The target is a band gap of 2.042 eV for BiVO4 (I4_1/amd), within 0.020 eV. I varied the pressure and calculated each setting with PBEsol in VASP. The runs are limited to 0, 3, 6, 9 and 12 GPa.

Starting at 3 GPa, I got 2.376 eV. The value is above the target. With a single run the direction is unclear, so I tried 0 GPa. That gives 2.500 eV. Drawing a straight line through the last two points puts the target near 11.1 GPa. The nearest setting I can use is 12 GPa. It gives 2.051 eV. That result meets the target within the tolerance. No further runs are needed.

This table gives each run in the order I made it.

| pressure (GPa) | band gap (eV) |
|---|---|
| 3 | 2.376 |
| 0 | 2.500 |
| 12 | 2.051 |